The aim is to identify the strain along [001] under uniaxial stress for which the volume per atom of V2W3 (C2/m) equals 14.68 Å³ to within 0.01 Å³. This is addressed by calculations with VASP 6.6.1 at the PBEsol level. Only the settings 0, +1.2, +2.4 and +3.6 % could be sampled in the runs.

At +3.6 %, a value of 14.80 Å³ is obtained. It is known that stretching a crystal usually gives it more volume. With the value so far too high, +1.2 % was therefore calculated next, giving 14.68 Å³. The result therefore agrees with the target of 14.68 Å³ within the tolerance, so no further runs were made. In total, two runs were required.